Out of 12 crystals that contain ruthenium, which one has a density of 5.797 g/cm³ within 0.300 g/cm³? Candidates are calculated one at a time with PBE in CP2K to answer this.

Below are the candidates together with their mean atomic mass, which is known already.

| candidate | mean atomic mass (u) |
|---|---|
| RuW (P4/mmm) | 142 |
| CdRuAsP (R3m) | 80 |
| HfRuN2 (P4/mmm) | 77 |
| Co3RuSi8 (C2/m) | 42 |
| NiRuGe2 (P2_1) | 76 |
| YRu2ReSi2 (Cmmm) | 89 |
| TiTaCuRu (P4mm) | 98 |
| RuOs3GeSn3 (P1) | 138 |
| Al2CoRu (Heusler) | 53 |
| Al3Ni3Ru2 (Pmm2) | 57 |
| TiTaCoRu (P4mm) | 97 |
| TiNbRu2O8 (P2/m) | 39 |

Among crystals that contain ruthenium, earlier results indicate that a higher mean atomic mass usually goes with a higher density. That trend is used to guide the search.

First up is RuW, with a result of 15.752 g/cm³.

Being too high, this calls for a candidate with a mean atomic mass that is lower. TiNbRu2O8, at 39 u, gives 5.851 g/cm³.

This crystal fits the requirement, so no further candidates need to be checked.